For Hf3TiO8 (P2/m), the task is to find the pressure at which the minimum direct gap equals 2.829 eV to within 0.005 eV. The runs below are r2SCAN calculations done in GPAW 26.7.0. Calculations are available at 0, 1.5, 3 and 6 GPa and at no other settings.

A first calculation at 0 GPa yields 2.804 eV.
The first run used a setting at one end of the range, and its value came out too low. Only settings on one side remain, so the next run uses 3 GPa. It gives 2.854 eV.
Following a straight line through the last two points, the target should lie near 1.5 GPa. So the next run is at 1.5 GPa, the closest setting, and gives 2.829 eV.
This meets the tolerance, and the search finishes.

All runs described so far are summarised below, in the order in which they were performed.

| pressure (GPa) | minimum direct gap (eV) |
|---|---|
| 0 | 2.804 |
| 3 | 2.854 |
| 1.5 | 2.829 |